# Matching a set Debye temperature within crystals that contain magnesium

The target is a Debye temperature of 164 K, with a tolerance of 10 K, among 11 crystals that contain magnesium. Each candidate is calculated in turn with PET-OMat-S in UPET.

Listed below is the mean nearest-neighbour distance of the candidates, as found in earlier calculations.

| candidate | structure | mean nearest-neighbour distance (Å) |
|---|---|---|
| Mg2SiGeN4 | P2_1 | 1.86 |
| Mg2Cd4Se3S3 | P3m1 | 2.56 |
| MgVAsP | P-3m1 | 2.53 |
| Mg3Cu3Sb4 | P-43m | 2.69 |
| Mg8Te3Se4S | P3m1 | 2.62 |
| Mg3Bi2 | P-3m1 | 3.00 |
| Ba2Mg4PbSb3 | P-4m2 | 3.09 |
| Mg3Zn3Se4S2 | Pmn2_1 | 2.46 |
| MgCu3HgS5 | R3m | 2.31 |
| Mg2CoAg | P4/mmm | 2.70 |
| MgMnF6 | Fm-3m | 1.86 |

Among crystals that contain magnesium, a larger mean nearest-neighbour distance has mostly gone with a lower Debye temperature in earlier results, and the search uses this as a guide.

First in line is Mg8Te3Se4S, with a Debye temperature of 220 K. The result exceeds the target. Moving to a larger mean nearest-neighbour distance, the next candidate is Mg2CoAg (2.70 Å), which gives 327 K. This does not fit the rule of thumb: the result for Mg2CoAg is further from the target, showing that mean nearest-neighbour distance alone does not settle it. The search continues. Since the value is above the target, a candidate with a larger mean nearest-neighbour distance is chosen: Ba2Mg4PbSb3, at 3.09 Å. Its result is 162 K. The search ends here, since this crystal meets the target of 164 K.